The pressure at which AlBiS3 (R3c) reaches a chosen lattice parameter c

We look for the pressure that brings the lattice parameter c of AlBiS3 (R3c) to 16.876 Å, allowing a deviation of 0.010 Å. The runs are optB88-vdW calculations carried out in SIESTA. Calculations are available only at 0, 0.5, 1 and 1.5 GPa, so the answer has to be chosen from among these settings.

The first run, at 0.5 GPa, gives 16.800 Å.

The result up to now is too low. It is known that pressure usually shortens the lattice parameters, so the setting should be changed in that sense, and we therefore try 0 GPa, obtaining 16.877 Å. This meets the target of 16.876 Å within the tolerance, which ends the search.